Which of 13 crystals of space group I-4 that contain sulfur has an effective electron mass of 0.185 mₑ, within 0.020 mₑ, is determined by calculating the effective electron mass for one candidate at a time with PBE in GPAW.

Listed below is the minimum direct gap of every candidate, as known from earlier calculations.

| candidate | minimum direct gap (eV) |
|---|---|
| LiIn2CuS4 | 0.706 |
| Al2HgS4 | 2.129 |
| GaInAg2S4 | 0.606 |
| Zn4TeSe2S | 1.157 |
| Cu2HgSiS4 | 0.631 |
| Li2ZnSnS4 | 2.138 |
| Al2CuAgS4 | 1.545 |
| SiGeS4 | 2.491 |
| InCuGeS4 | 1.092 |
| Al2CdS4 | 2.783 |
| Ga2CdS4 | 2.062 |
| HfSnS4 | 1.516 |
| AlGaCu2S4 | 1.041 |

A trend is known from earlier results for crystals of space group I-4 that contain sulfur: a larger minimum direct gap mostly goes with a larger effective electron mass. It is applied here to guide the choice.

Calculation of the first candidate, SiGeS4, yields 1.061 mₑ.

With the result too high, GaInAg2S4 is calculated next, as its minimum direct gap of 0.606 eV is smaller. The value obtained is 0.108 mₑ.

A straight-line estimate through the last two results gives a minimum direct gap of about 0.758 eV. The nearest remaining candidate, LiIn2CuS4 at 0.706 eV, yields 0.150 mₑ.

As the last value lies below the target, AlGaCu2S4, with a larger minimum direct gap of 1.041 eV, follows. It yields 0.173 mₑ.

The target of 0.185 mₑ is met, so this is the crystal that was looked for.